# Finding the share of Se replaced by Sb at which Se (P3_121) reaches a target distance to the site's neighbours

We want a distance to the site's neighbours of 2.663 Å for Se (P3_121), within 0.002 Å. The setting to change is the share of Se replaced by Sb. All runs are PBE+D3(BJ) calculations in Quantum ESPRESSO 7.5. We can only run the calculation at 0, 3.7, 5.56 and 11.11 %. No other settings are available.

We start at 11.11 %. The result is 2.669 Å.

The first run already sat at an end of the range and came out too high. So the search can only move in one direction. We try 3.7 % next. It gives 2.653 Å.

Since the target falls between the results at 3.7 % and 11.11 %, we go to 5.56 %. There we obtain 2.664 Å.

It is within the tolerance. So three runs were enough to reach the target.